Selection from crystals of three elements by formation energy

Among 9 crystals of three elements, the aim is a formation energy of -2.13 eV/atom (tolerance 0.06 eV/atom). Candidates are calculated one by one using r2SCAN in VASP.

The table lists the mean nearest-neighbour distance for every candidate, taken from previous calculations.

| candidate | structure | mean nearest-neighbour distance (Å) |
|---|---|---|
| CaGa2Se4 | I-4 | 2.484 |
| TaAsO4 | P-4m2 | 2.018 |
| TiTaSi4 | P2_1/m | 2.498 |
| Ti3Nb2N5 | R-3m | 2.143 |
| Si3C2O10 | C2 | 1.476 |
| VCu3S4 | P-43m | 2.236 |
| MgZnSe2 | Cm | 2.485 |
| CsGeBr3 | cubic perovskite | 2.995 |
| Sn2Te3Se | R-3m | 2.874 |

The choice of the next candidate follows a trend seen in earlier results for crystals of three elements: a larger mean nearest-neighbour distance mostly accompanies a higher formation energy. For TiTaSi4, the first candidate, the formation energy comes out as -0.40 eV/atom. The value is too high. Next comes TaAsO4, with a smaller mean nearest-neighbour distance of 2.018 Å, giving -1.98 eV/atom. To lower the result, the search moves to a smaller mean nearest-neighbour distance with Si3C2O10 (1.476 Å), which gives -2.16 eV/atom. No further candidates need to be examined, since this crystal meets the tolerance.